We look among 8 crystals of space group I-42m that contain oxygen for one with an effective hole mass of 1.4 mₑ, within 0.1 mₑ. The candidates are calculated one after the other with r2SCAN+rVV10, using the unnamed plane-wave code.

Previous calculations provide the band gap of each candidate, and the table below gathers them together.

| candidate | band gap (eV) |
|---|---|
| Be3CoO4 | 1.692 |
| LaLuGa2O6 | 4.323 |
| SrSn2PbO6 | 2.268 |
| LaYGa2O6 | 4.113 |
| LaGa2BiO6 | 2.902 |
| TiTa2SnO8 | 0.367 |
| LaScGa2O6 | 3.590 |
| Be3CdO4 | 3.638 |

Among crystals of space group I-42m that contain oxygen, a larger band gap has mostly gone together with a smaller effective hole mass in earlier results, and this is used to choose among the candidates. The search begins with LaScGa2O6, for which the calculation gives 1.0 mₑ. That is too low, so the next candidate is a crystal with a smaller band gap: LaGa2BiO6, whose band gap is 2.902 eV. It gives 1.4 mₑ. Since this agrees with 1.4 mₑ, the crystal sought has been found, after two runs.